For NbMnAs2 (P-3m1), the density of states near the Fermi level is to be brought to 0.657 states/eV per atom, within 0.009 states/eV per atom, by choice of biaxial strain in the (0001) plane. Each run is a calculation with PBEsol in VASP. Admissible settings: -2, -1, 0, +1 and +2 %. No intermediate values can be computed.

The first run, at +2 %, gives 0.709 states/eV per atom.

The first run, made at the end of the available range, gave too high a value. This leaves the settings on one side only. Of these, +1 % is next, and it yields 0.656 states/eV per atom.

The result lies within the tolerance, and the search stops here, after two runs.